The question is which pressure gives TiAl (P4/mmm) a change in volume per atom of -1.656 %, with a tolerance of 0.200 %. Runs with r2SCAN in the unnamed plane-wave code settle it. We can run the calculation only at 2, 4, 6 and 8 GPa.

The search opens with a run at 6 GPa. It yields -4.438 %. We are below the target but cannot yet tell which way to move, so we calculate at 4 GPa as well. This gives -3.062 %. A linear estimate from the last two runs places the target near 2.0 GPa. We run at 2 GPa, the closest available setting, and obtain -1.598 %. At 2 GPa the result, -1.598 %, matches -1.656 % within the tolerance. This ends the search.

The following table lists every run described above, in the order in which it was made.

<table>
<tr><th>pressure (GPa)</th><th>change in volume (%)</th></tr>
<tr><td>6</td><td>-4.438</td></tr>
<tr><td>4</td><td>-3.062</td></tr>
<tr><td>2</td><td>-1.598</td></tr>
</table>